For La5YO9 (P3m1), the biaxial strain in the (0001) plane was sought at which the calculated in-plane stress equals 4.870 GPa within 0.500 GPa. All runs used MACE-MPA-0+D3(BJ) in MACE. At -2.4, -1.2, +1.2 and +2.4 %, and at no other setting, runs could be performed.

The search begins at -1.2 %, where the result is -2.723 GPa. It is known that more stretching needs more tensile stress. With the current value too low, +1.2 % is chosen next and yields 2.390 GPa. From a straight line through the two most recent results, the target should be met at roughly +2.4 %. At +2.4 %, the nearest available setting, the result is 4.568 GPa. This lies within the tolerance, so the search ends here.